This section determines the pressure that gives FeB4 (Pnnm) a change in volume per atom of −2.719 %, within 0.100 %, from RPBE calculations in Quantum ESPRESSO 7.5. The available settings are limited to 2.5, 5, 7.5 and 10 GPa.

The search begins at 5 GPa, which gives −1.854 %. The value exceeds the target. To find the direction, we run a second calculation at 10 GPa, which gives −3.561 %. From a straight line through the two most recent runs, the target lies at roughly 7.5 GPa. At 7.5 GPa, the closest available setting, we find −2.731 %. The result meets the target of −2.719 % within the tolerance, so the search stops after three runs.